Among 9 crystals that contain lithium, we look for one with a bulk modulus within 3.0 GPa of 19.3 GPa. Calculations with SevenNet-0+D3(BJ) in SevenNet are run for one candidate at a time.

The table below lists the formation energy of every candidate, taken from earlier calculations.

```
candidate          formation energy (eV/atom)
LiInO2 (P4_12_12)                       -1.76
LiBS2 (I-42d)                           -0.93
NaLiTa2O6 (R3)                          -2.75
Li3Cl2F (I4/mmm)                        -2.26
LiInBr4 (Cmmm)                          -1.28
LiTa2CuO6 (R-3)                         -2.41
Li4Si3GeO10 (P1)                        -2.52
Li2SnO3 (Cmc2_1)                        -1.89
Li6PIO5 (F-43m)                         -2.21
```

In crystals that contain lithium, as earlier results show, the bulk modulus is mostly lower where the formation energy is higher. This points to which candidate to take. Our first choice is Li6PIO5, and its bulk modulus is 62.2 GPa. To bring the value down, we pick a crystal whose formation energy is higher: LiInO2, at -1.76 eV/atom. The result is 67.2 GPa. This runs against the rule of thumb: LiInO2 takes us further from the target. Other factors besides the formation energy play a part, so the search goes on. To bring the value down, we pick a crystal whose formation energy is higher: LiInBr4, at -1.28 eV/atom. The result is 21.4 GPa. No further crystals need to be checked, since this one is within the tolerance of the target.